The question here is which of 12 crystals of space group I4_1/amd has a minimum optical phonon frequency of 84.0 cm⁻¹, to within 4.0 cm⁻¹. I calculated the minimum optical phonon frequency of the candidates one after another with PBE, using VASP 6.6.1. The bulk modulus of every candidate is known from earlier calculations and is given in the following table.

| candidate | bulk modulus (GPa) |
|---|---|
| YAsO4 | 122.91 |
| Ge | 67.86 |
| HfO2 | 185.02 |
| HfSiO4 | 218.05 |
| Si | 108.15 |
| SnSiO4 | 186.08 |
| CeO2 | 119.54 |
| SiO2 | 223.72 |
| BaLi4N2 | 51.07 |
| NaLuO2 | 108.30 |
| YBiO4 | 107.34 |
| YInN2 | 154.03 |

I chose candidates using a trend seen in earlier results for crystals of space group I4_1/amd: those with a higher bulk modulus mostly also have a higher minimum optical phonon frequency. I began with HfO2 and found a minimum optical phonon frequency of 114.0 cm⁻¹. Since the result is above the target, the next candidate was YInN2, with a lower bulk modulus of 154.03 GPa. This gave 112.3 cm⁻¹. This is too high, so I turned to a crystal with a lower bulk modulus: YAsO4, whose bulk modulus is 122.91 GPa. It gave 97.2 cm⁻¹. A straight line through the last two results puts the target at a bulk modulus of about 95.71 GPa. Of the remaining candidates, YBiO4 comes closest, at 107.34 GPa, and it gave 34.9 cm⁻¹. A linear estimate from the last two results places the target near a bulk modulus of 119.61 GPa. The nearest remaining candidate is CeO2, with 119.54 GPa, which gave 111.3 cm⁻¹. Drawing a straight line through the two most recent points, I expect the target at a bulk modulus of roughly 115.18 GPa. I therefore calculated NaLuO2, whose bulk modulus of 108.30 GPa is the closest left, and obtained 82.3 cm⁻¹. This crystal is therefore the one I was looking for.